# Identifying a crystal with the required effective electron mass from among crystals of four elements

Which of 12 crystals of four elements has an effective electron mass of 0.165 mₑ, within 0.020 mₑ? Candidates are calculated one by one, using vdW-DF-cx in SIESTA. Structural relaxation was carried out separately, with PBE, prior to these calculations. Previous calculations provide the minimum direct gap for each candidate, as follows.

| candidate | structure | minimum direct gap (eV) |
|---|---|---|
| ZrHfCd2O6 | I4/m | 1.174 |
| MgZn4CdO6 | Cm | 0.883 |
| HfTiPb2O6 | P4/mmm | 1.713 |
| Sr2CaTi2O7 | I4mm | 2.182 |
| Ba2ZrTiO6 | Pmm2 | 2.722 |
| CaIn2Si2O8 | P-3c1 | 2.679 |
| CaSc2Si2O8 | P-3c1 | 4.750 |
| Ga3InCu4O8 | P-3m1 | 0.960 |
| LuGaIn2O6 | R3 | 1.877 |
| Al2In2BN5 | R3m | 0.457 |
| CsRbGe2Br6 | P4/mmm | 0.669 |
| ZrHfSnO6 | P3m1 | 2.885 |

Earlier results for crystals of four elements show that those with a larger minimum direct gap mostly have a larger effective electron mass. This guides the choice of candidates. The first calculation, for LuGaIn2O6, yields 0.229 mₑ. The value exceeds the target. We therefore moved to ZrHfCd2O6, whose minimum direct gap is smaller at 1.174 eV, and obtained 0.274 mₑ. The result for ZrHfCd2O6 moved away from the target, contrary to the rule of thumb, so the minimum direct gap is not the only factor at work. Being too high, this points towards a smaller minimum direct gap. The candidate CsRbGe2Br6, with a minimum direct gap of 0.669 eV, gives 0.128 mₑ. The last two results, joined by a straight line, point to a minimum direct gap of about 0.797 eV. MgZn4CdO6, with 0.883 eV, is the closest remaining candidate and gives 0.165 mₑ. This crystal meets the requirement, and no further candidates need checking.